The question here is at which strain along [0001] under uniaxial stress the mean nearest-neighbour distance of Mg5ZnTe6 (P-31m) reaches 2.9407 Å, within 0.0010 Å. We answer it with PET-MAD-S 1.6 calculations in UPET. The list of possible settings is short: -2, -1, 0, +1 and +2 %. Nothing outside that list can be run.

We begin at 0 %, which gives 2.9456 Å.

The result is too high. It helps to recall that stretching a crystal usually moves its atoms apart. Following that, we try -2 %, which gives 2.9353 Å.

Putting a straight line through the last two results puts the target at roughly -1.0 %. The closest setting is -1 %, and there we get 2.9405 Å.

That is within the tolerance of the target, so the search ends here.